The question was at which biaxial strain in the (0001) plane the density of Al2SeS (P-6m2) would reach 3.07 g/cm³, within 0.01 g/cm³. Calculations with revPBE+D3(BJ) in CP2K were used to answer it. Calculations could be performed at 0, +0.75, +1.5 and +2.25 %, and at these settings alone.

The first run, at 0 %, gave 3.13 g/cm³.

So far the result had been too high. It is known that stretching a crystal usually lowers its density. The search therefore moved to +1.5 %, and this gave 3.07 g/cm³.

The result at +1.5 %, 3.07 g/cm³, was close enough to 3.07 g/cm³, and the search stopped there.